Exercise: which of 10 crystals of space group P3m1 has an effective hole mass of 1.90 mₑ, within 0.03 mₑ? The effective hole mass is calculated one candidate at a time with PBEsol in the unnamed plane-wave code. The minimum direct gap of each candidate is known from earlier calculations and is listed below.

<table>
<tr><th>candidate</th><th>minimum direct gap (eV)</th></tr>
<tr><td>CaZnCd2O4</td><td>0.6</td></tr>
<tr><td>Mg2ZnCdO4</td><td>0.9</td></tr>
<tr><td>GaB2SbAs2</td><td>0.3</td></tr>
<tr><td>Al3InN4</td><td>1.4</td></tr>
<tr><td>Mg2ZnCdSe4</td><td>1.3</td></tr>
<tr><td>AlGa2BP4</td><td>0.6</td></tr>
<tr><td>ScAl2N3</td><td>2.9</td></tr>
<tr><td>MgZnS2</td><td>2.4</td></tr>
<tr><td>Mg2ZnCdS4</td><td>1.9</td></tr>
<tr><td>Sc4InBP6</td><td>0.4</td></tr>
</table>

The choice is guided by a trend seen in earlier results for crystals of space group P3m1: a larger minimum direct gap mostly comes with a larger effective hole mass.

A first calculation, for Mg2ZnCdSe4, yields an effective hole mass of 0.39 mₑ. The result falls short of the target. We therefore choose ScAl2N3, whose minimum direct gap is larger (2.9 eV), and obtain 1.89 mₑ. This crystal is the one sought, and the search ends.